**Biaxial strain in the (001) plane required for a target band gap of Zr4HfO10 (I4/mmm)**

Calculations with PBEsol in VASP determine the biaxial strain in the (001) plane at which the band gap of Zr4HfO10 (I4/mmm) comes to 3.339 eV, within 0.010 eV. Calculations are available only at -2.25, -1.5, -0.75 and 0 %.

First run: -1.5 %, with 3.190 eV.

The result falls short of the target, and one run cannot show the way, so a run at -0.75 % follows. It yields 3.273 eV.

A straight line through the last two runs reaches the target at about -0.15 %. The nearest available setting, 0 %, gives 3.341 eV.

The result is within the tolerance, so the search stops here, after three runs.

The following table collects each run described, in chronological order.

```
strain (%)  band gap (eV)
-1.5                3.190
-0.75               3.273
0                   3.341
```